**Which share of N replaced by C gives Hf3Nb5N8 (Amm2) the wanted formation energy**

The formation energy of Hf3Nb5N8 (Amm2) was to be brought to -1.12 eV/atom, within 0.03 eV/atom, by choosing the share of N replaced by C. Each run used PET-MAD-S 1.6 in UPET. Runs were possible only at 0, 25, 62.5, 87.5 and 100 %.

The search started at 87.5 %, which gave -0.97 eV/atom. Too high, but one point did not fix the direction. A second run at 100 % gave -0.87 eV/atom. A linear estimate from the last two runs put the target near 69 %. The run at 62.5 %, the closest setting available, gave -1.13 eV/atom. The result fell inside the tolerance, so no further runs were made. The search took three runs.